**A target ionisation energy among films with (001) faces**

Among 9 films with (001) faces, we seek one with an ionisation energy of 5.466 eV, allowing a deviation of 0.100 eV. Each candidate is calculated separately with HSE06@PBE, using GPAW. The calculations start from crystal structures that had previously been relaxed with LDA. Values of the band gap for all candidates, taken from earlier calculations, appear in the following table.

| candidate | crystal structure | film | band gap (eV) |
|---|---|---|---|
| Si5S2O8(001) | – | 9 Å, S at the surface | 4.2 |
| SiGe(001) | Pmma | 11.0 Å, H-capped | 1.7 |
| MgO(001) | rock salt | 12.5 Å | 5.3 |
| BaCO3(001) | Pnma | 17.7 Å | 4.9 |
| HfO2(001) | rutile | 4.8 Å | 4.1 |
| ZrSO(001) | P2_13 | 8.5 Å | 3.3 |
| MgSiO3(001) | Pnma | 9.5 Å | 5.4 |
| MgCdO2(001) | – | 8 Å, Cd at the surface | 1.5 |
| Ba2SnO4(001) | I4/mmm | 19.8 Å | 4.1 |

Among films with (001) faces, earlier results indicate that a larger band gap mostly goes with a higher ionisation energy, so the search was steered by the band gap of each candidate.

1. The first candidate is SiGe(001), which gives 5.088 eV.
2. To bring the value up, the search turns to ZrSO(001), which has a larger band gap of 3.3 eV. Its result is 5.416 eV.

This crystal is therefore the one the search was looking for, found after two runs.